The task is to find the share of C replaced by Si at which the lattice parameter c of C (P6_3/mmc) reaches 12.6986 Å, within 0.2000 Å. This is answered by calculations with PBE in VASP. A run may be performed at each of the settings 0, 37.5, 62.5, 87.5 and 100 %, but at no other setting.

The first run, at 37.5 %, gives 9.8169 Å. The value is too low, but the direction in which to move is not yet known. A second run is therefore made at 0 %, giving 8.3084 Å. The last step took the result further from the target, so the search turns to 62.5 %, on the other side. It gives 11.1160 Å. The straight line through the two most recent results meets the target at roughly 98 %. At 100 %, the nearest setting available, the result is 12.6722 Å. The target is thus met within the tolerance, and the search concludes after four runs.